The question is which of 12 films with (11-20) faces reaches an electron affinity of 4.56 eV, within 0.06 eV. We answer it by calculating one candidate after the other with LDA in GPAW. The atomic positions and cell shapes come from an earlier relaxation with r2SCAN.

For each candidate, the table lists the band gap from earlier calculations.

```
candidate	crystal structure	film	band gap (eV)
AlIn2Sb3(11-20)	P3m1	6.8 Å	0.3
MgBeSe2(11-20)	P3m1	11.6 Å	2.8
CuSiAsS(11-20)	R3m	7.5 Å	0.5
Si4GeSn(11-20)	P3m1	4.0 Å, H-capped	1.9
Ga2AsN(11-20)	R3m	7.2 Å	0.5
GeSnSeS(11-20)	R3m	4.0 Å	1.1
MgCd2Te2Se(11-20)	P3m1	6.7 Å	1.7
AlBN2(11-20)	P3m1	5.7 Å	2.4
Si3Ge4C(11-20)	P3m1	3.7 Å	0.7
Cd2PCl(11-20)	P3m1	6.4 Å	1.0
Al2GaN3(11-20)	P-3m1	8.7 Å	0.6
GaBN2(11-20)	P3m1	5.7 Å	1.9
```

We let earlier results for films with (11-20) faces guide the choice. In those, a larger band gap mostly came with a smaller electron affinity.

Starting with Si3Ge4C(11-20), we obtain 4.26 eV. The value lies below the target. Moving to a smaller band gap, we calculate AlIn2Sb3(11-20), whose band gap is 0.3 eV, and get 4.57 eV. That is close enough to the target of 4.56 eV, so this crystal is our answer.